Ni (bcc): which pressure gives a density of states near the Fermi level of 1.80 states/eV per atom, to within 0.01 states/eV per atom? Calculations with LDA in GPAW should answer this. The available settings are 0, 2.5, 5 and 10 GPa. No runs are possible between or beyond them.

The first calculation, at 10 GPa, comes out at 1.73 states/eV per atom. A value below the target at the end of the range leaves only one direction open. The run with 5 GPa comes next and gives 1.78 states/eV per atom.

Drawing a straight line through the last two points puts the target near 3.0 GPa. The closest setting on offer is 2.5 GPa. Result: 1.80 states/eV per atom. Inside the tolerance, so search finished. Total: three runs.

For reference, the full list of runs, in the sequence they were done:

| pressure (GPa) | DOS within 0.2 eV of the Fermi level (states/eV per atom) |
|---|---|
| 10 | 1.73 |
| 5 | 1.78 |
| 2.5 | 1.80 |